Using VASP with PBEsol, we locate the share of Sb replaced by P at which GaInSb2 (P3m1) reaches a density of 4.80 g/cm³ to within 0.06 g/cm³. The available settings are limited to 0, 16.7, 50, 83.3 and 100 %.

The search begins at 100 %, which gives 4.51 g/cm³.

Because the first run already sits at the end of the available range and its result is too low, the search continues on the one remaining side with 83.3 %, which yields 4.80 g/cm³.

This value is within the tolerance, which ends the search.